## Sb (R-3m): the strain along [0001] under uniaxial stress that gives a chosen uniaxial stress

The uniaxial stress of Sb (R-3m) should reach -1.11 GPa within 0.10 GPa. The strain along [0001] under uniaxial stress is varied to find the point. Method: SCAN, program: VASP 6.6.1. The choice is limited to -2.4, -1.2, +1.2 and +2.4 %. Runs at other settings are not possible.

The first run is at +1.2 %. It gives 0.58 GPa.

The result is too high. From physics, more stretching needs more tensile stress. That points to -2.4 % as the next setting. -2.4 % gives -1.13 GPa. This is within the tolerance. The search ends here.